The task: find, among 12 crystals that contain gallium, a crystal whose refractive index comes within 0.040 of 2.748. VASP 6.6.1 computes one candidate after the other with PBEsol.

Earlier calculations already give the band gap of each candidate, listed below.

| candidate | structure | band gap (eV) |
|---|---|---|
| Sc3GaN4 | P-6m2 | 1.3 |
| Al2GaB3N6 | P31m | 3.9 |
| GaP | zinc blende | 1.5 |
| MgAlGaO4 | Imma | 3.9 |
| Y2AlGaO6 | R-3 | 5.0 |
| Ga2O3 | Cmcm | 1.4 |
| LuGaIn2O6 | P-6m2 | 1.4 |
| Ga2O3 | R3m | 1.9 |
| AlGa2F9 | P-3m1 | 5.1 |
| AlGa3O6 | R3 | 3.3 |
| LuGaO3 | cubic perovskite | 3.0 |
| YGaO3 | Pnma | 4.0 |

Among crystals that contain gallium, a larger band gap mostly goes with a lower refractive index, according to earlier results. The search uses this to pick its next candidate.

1. LuGaIn2O6 goes first, with a refractive index of 2.176.
2. That is too low, so we pick a crystal with a smaller band gap: Sc3GaN4, with 1.3 eV. It gives 2.758.

This crystal fits the target, and the search finishes after two runs.